At which pressure does the change in volume per atom of AlGa2AsN4 (P-4m2) reach -6.99 %, within 0.20 %? Calculations with PBE in SIESTA are used to answer this question. Within this study, a crystal can be computed at 3, 6, 9 and 12 GPa only.

An initial run is made at 6 GPa, and it gives -3.78 %. The value exceeds the target. Since one point alone gives no direction, a further run follows at 12 GPa, yielding -6.94 %. This meets the target within the tolerance, and two runs were needed in all.